# Finding the right thickness of a film with (11-20) faces for the mean nearest-neighbour distance of CoPdO2 (R-3m)

The mean nearest-neighbour distance of CoPdO2 (R-3m) should come to 1.9241 Å, within 0.0010 Å. The question is which thickness of a film with (11-20) faces achieves this, and PET-OMat-S calculations in UPET settle it. The calculations could be run only at 4.3, 5.7, 7.2 and 8.6 Å.

At 5.7 Å, the first calculation yields 1.9153 Å. So far the value is too low. To learn which way to move, we also run at 4.3 Å. That gives 1.9029 Å. The last step went the wrong way. So the next run is at 7.2 Å, on the other side. It gives 1.9213 Å. The change went the right way without arriving. So the next run moves on to 8.6 Å. It returns 1.9237 Å. The value falls within the tolerance. With four runs, the search is complete.